This search looks for the strain along [100] under uniaxial stress at which the mean nearest-neighbour distance of Si7C (Pm) equals 2.1314 Å, to within 0.0010 Å. All runs are done with PBE in SIESTA. A run can be set up at -4.5, -3, -1.5 and 0 %, but not at any other setting.

Starting at 0 %, the calculation gives 2.1554 Å. So far the result is too high. It is known that stretching a crystal usually moves its atoms apart. This points to −1.5 % as the next setting, which gives 2.1469 Å. A linear estimate from the last two runs points to about −4.2 %. The closest setting on offer is −4.5 %. It gives 2.1315 Å. That meets the target within the tolerance, so the search finishes with three runs.